**Search over biaxial strain in the (001) plane for a target volume per atom in MnCo2Ni2Pt2Ru (P4/mmm)**

At what biaxial strain in the (001) plane does the volume per atom of MnCo2Ni2Pt2Ru (P4/mmm) come to 12.77 Å³, within 0.02 Å³? To answer this, we carried out PBE calculations with the unnamed code. The setting can take only the values -3.6, -2.4, -1.2 and 0 %, and no other values were available for the calculations.

At 0 %, the first calculation yields 12.88 Å³. At this point the value is too high. It is known that stretching a crystal usually gives it more volume. Following this, we chose -2.4 %, which gives 12.63 Å³. Fitting a straight line to the last two points gives an estimate of about -1.1 %. The next run is at the nearest available setting, -1.2 %, and gives 12.76 Å³. The value at -1.2 %, 12.76 Å³, is within the tolerance of the target, so the search stops here after three runs.

Each run mentioned in the text appears in the table below, arranged in the order of calculation.

| strain (%) | volume per atom (Å³) |
|---|---|
| 0 | 12.88 |
| -2.4 | 12.63 |
| -1.2 | 12.76 |